The objective was a band gap of 0.39 eV, within 0.03 eV, from one of 9 crystals of space group Cmcm. Candidates were calculated one after another in GPAW with local orbitals with LDA. The crystal structures had been relaxed with rev-vdW-DF2 beforehand.

Known values of the mean atomic mass for the candidates are tabulated below.

```
candidate	mean atomic mass (u)
SnSe	98.84
SnS	75.38
PbSe	143.09
CoBr2Cl	63.55
GeS	52.34
B3P2N	18.06
GeSe	75.80
PbS	119.63
MoO3	35.99
```

The choice was guided by earlier results for crystals of space group Cmcm, among which a higher mean atomic mass mostly went with a larger band gap. The search started with B3P2N, which gave 0.00 eV. The value was below the target. CoBr2Cl followed, with a higher mean atomic mass of 63.55 u, and yielded 0.46 eV. A straight-line estimate through the two latest results pointed to a mean atomic mass near 56.63 u. Among the candidates left, GeS (52.34 u) was closest. Its result was 0.37 eV. This crystal matched the requirement, and the search ended after three runs.